Locating the pressure at which ZnPb2N2 (I4/mmm) reaches the wanted volume per atom

At which pressure does the volume per atom of ZnPb2N2 (I4/mmm) come to 16.545 Å³, within 0.100 Å³? We answer this with PBEsol runs in GPAW. The only settings we can calculate are 0, 2.5, 5 and 10 GPa.

Starting point 0 GPa. Result: 17.797 Å³.

We know that pressure lowers the volume per atom. With the value too high, the next setting is 5 GPa, and it returns 16.494 Å³. The value is close enough to 16.545 Å³, so the search closes after two runs.